## Setting the mean nearest-neighbour distance of In4Sb3N (P-43m) by varying the share of In replaced by Al

For In4Sb3N (P-43m), the share of In replaced by Al giving a mean nearest-neighbour distance of 2.3547 Å (within 0.0100 Å) is determined by a series of PBEsol runs in SIESTA 5.4.2. No settings other than 0, 25, 50, 75 and 100 % were considered in the runs.

A first run at 75 % gives 2.2811 Å. Too low a value is obtained, so a second run is made at 100 % to establish the direction. The result is 2.2534 Å. A linear estimate from the last two runs places the target at about 9 %, so the nearest available setting, 0 %, is used. It gives 2.4814 Å. The target is estimated at about 56 % by a straight line through the last two points. A run at 50 %, the nearest available setting, gives 2.3231 Å. The target is enclosed by the runs at 0 % and 50 %. The setting 25 %, between them, is therefore tried, giving 2.3478 Å. The target is thus met within the tolerance after five runs. Interpolation between the runs places exactly 2.3547 Å at about 23.7 %.

The complete sequence of runs is given in the table below.

```
share replaced (%)  mean nearest-neighbour distance (Å)
75                                               2.2811
100                                              2.2534
0                                                2.4814
50                                               2.3231
25                                               2.3478
```